# Matching a required volume per atom within a set of crystals of space group Ima2

Calculations with PET-OMat-S in UPET were run one candidate at a time to find which of 11 crystals of space group Ima2 gives a volume per atom of 25.1 Å³ within 0.4 Å³. The table below gives the known mean atomic mass for every candidate.

| candidate | mean atomic mass (u) |
|---|---|
| AlGaBiP | 84 |
| InBAsP | 58 |
| In2SbAs | 107 |
| K2NaAlAsP | 39 |
| CdHgSeS | 106 |
| Sn2SeS3 | 69 |
| Ga2TeS | 75 |
| BaLi2Si4 | 38 |
| HfNbSi | 100 |
| NbSiC2 | 36 |
| Mg2SeS | 40 |

Among crystals of space group Ima2, earlier data showed mean atomic mass and volume per atom mostly rising together: a higher mean atomic mass usually meant a larger volume per atom. Candidates were picked accordingly.

The initial candidate, Ga2TeS, yielded a volume per atom of 26.8 Å³. Since the value exceeded the target, Sn2SeS3 was chosen for its lower mean atomic mass of 69 u. The result was 25.1 Å³. This crystal fulfilled the target, 25.1 Å³, and the search ended after two runs.